Calculations with SCAN in GPAW 26.7.0 are used to find the share of Li replaced by Na at which the band gap of Li2O (antifluorite) comes to 3.12 eV, to within 0.20 eV. All calculations used structures that had previously been relaxed with PBE. Calculations are available only at 0, 12.5, 62.5, 87.5 and 100 %.

A first calculation at 12.5 % yields 5.02 eV. The value lies above the target, but with only one point the direction in which to proceed is undetermined. A run at 0 % gives 5.66 eV.

On a linear estimate from the last two points, the target would be met at about 50 %. A run at 62.5 %, the nearest setting available, gives 3.11 eV. This is within the tolerance of the target, and the search ends here.